At which strain along [100] under uniaxial stress does the transverse strain of Ba2In2O5 (Ima2) come to 0.38 %, within 0.08 %? This was determined from PBEsol calculations in VASP 6.6.1. Only the settings -2, -1, +1 and +2 % are accessible in the present set of runs.

Starting from -2 %, we obtain 0.79 %.

At this stage the result was too high. It is known that a crystal that is stretched in one direction usually shrinks across it, so -1 % was chosen next, giving 0.39 %. Since this result is within the tolerance, no further runs were needed. In total, the search took two runs.